Finding a crystal with a set maximum zone-centre phonon frequency without LO shift among crystals of the WC type

Among 16 crystals of the WC type, which reaches a maximum zone-centre phonon frequency without LO shift of 387.61 cm⁻¹ to within 10.00 cm⁻¹? UPET calculations with PET-OMat-S, one candidate at a time, will tell. Table: volume per atom of each candidate, from earlier calculations.

```
candidate  volume per atom (Å³)
LiPt                      13.89
VN                         8.61
WN                        10.36
HfSe                      19.45
TaP                       15.94
MoN                       10.17
VAl                       14.60
AlCo                      12.29
FePd                      13.86
ZrHf                      22.90
ZrTe                      24.24
InPd                      18.81
NiPd                      13.31
AlNi                      12.50
RuMo                      14.73
TiC                       10.77
```

Guide for the choice: in earlier results for crystals of the WC type, the maximum zone-centre phonon frequency without LO shift was mostly lower where the volume per atom was larger. We start with InPd and obtain 186.59 cm⁻¹. Too low, so next comes a crystal with a smaller volume per atom: AlCo, at 12.29 Å³. It gives 384.04 cm⁻¹. This is the crystal that was looked for. Total: two runs.